### Crystals of three elements with a prescribed band gap

Among 12 crystals of three elements, one with a band gap of 0.56 eV, within 0.10 eV, is sought. Candidates are calculated one at a time with LDA (VWN) in FLEUR. Before these calculations, the structures were relaxed with PBEsol.

The table gives the known mean atomic mass of each candidate.

\begin{tabular}{lrr}
\hline
candidate & structure & mean atomic mass (u) \\
\hline
LiIn2Ir & Heusler & 107.2 \\
CuAuSn & I4/mmm & 126.4 \\
Al2SbAs & P-4m2 & 62.7 \\
LaOF & half-Heusler & 58.0 \\
HfSiC2 & R3m & 57.6 \\
Mn3Fe3Sn2 & P4mm & 71.2 \\
YAlN2 & P4/mmm & 36.0 \\
SrFeO3 & cubic perovskite & 38.3 \\
CdSb2O6 & P-31m & 50.2 \\
NiCuSn & P3m1 & 80.3 \\
In2ICl & C2/m & 98.0 \\
Mg3ZnO4 & R-3m & 25.3 \\
\hline
\end{tabular}

Earlier results for crystals of three elements show that those with a higher mean atomic mass mostly have a smaller band gap. The choice of candidate follows this rule. Starting with NiCuSn, the result is 0.00 eV. Since the result is too low, Mn3Fe3Sn2 is taken next, with its lower mean atomic mass of 71.2 u. It gives 0.00 eV. This result is too low, so a crystal with a lower mean atomic mass is taken next: LaOF, with a mean atomic mass of 58.0 u. It gives 4.83 eV. A linear estimate from the last two results places the target near a mean atomic mass of 69.7 u. The closest remaining candidate is Al2SbAs (62.7 u), which gives 0.60 eV. At 0.60 eV, Al2SbAs meets the target, after four runs in all.